**Selecting from crystals of space group Cmmm by mean nearest-neighbour distance**

The aim is to find, among 14 crystals of space group Cmmm, a crystal whose mean nearest-neighbour distance is 1.9461 Å to within 0.0400 Å. The mean nearest-neighbour distance was computed with r2SCAN in the unnamed code, one candidate at a time. Before the search, the mean atomic mass of each candidate was already available. It is listed below.

```
candidate  mean atomic mass (u)
Mg2NiH4                    15.9
HfTi2NbO8                  41.3
TaInO4                     60.0
BaCu3O4                    49.0
LuGe2                     106.7
V5Au                       75.3
HfSn3O8                    55.2
TaSO                       76.3
Cd2NiH4                    41.1
GeSnO4                     42.6
SrZn4Cu                    68.8
SiSn2PbO8                  50.1
W3MoSi8                    72.7
SrZn2O3                    44.4
```

The choice is guided by earlier results for crystals of space group Cmmm: those with a higher mean atomic mass mostly also have a larger mean nearest-neighbour distance.

1. The search begins with Cd2NiH4. Its mean nearest-neighbour distance is 1.7342 Å.
2. The result falls short of the target, which points to a crystal with a higher mean atomic mass. For HfSn3O8, with 55.2 u, the value is 2.0636 Å.
3. From the last two results, a straight line suggests a mean atomic mass of about 50.2 u. The nearest candidate still available is SiSn2PbO8, with 50.1 u, and its result is 1.9224 Å.

This crystal therefore meets the requirement, and no further candidates need to be calculated.